Finding the strain along [0001] under uniaxial stress that gives Mg4SiSnO8 (P3m1) a chosen band gap

We want to find the strain along [0001] under uniaxial stress at which Mg4SiSnO8 (P3m1) has a band gap of 2.899 eV, give or take 0.004 eV. To do so, we run calculations with revTPSS in VASP 6.6.1. Only the following settings can be computed: 0, +0.5, +1 and +1.5 %.

At 0 %, the starting point, the result is 2.956 eV.

The first run already used a setting at one end of the available range, and its result came out too high. That leaves only settings on one side to try, so the next run uses +1 %. It gives 2.898 eV.

This is close enough to the target of 2.899 eV, so the search stops after two runs.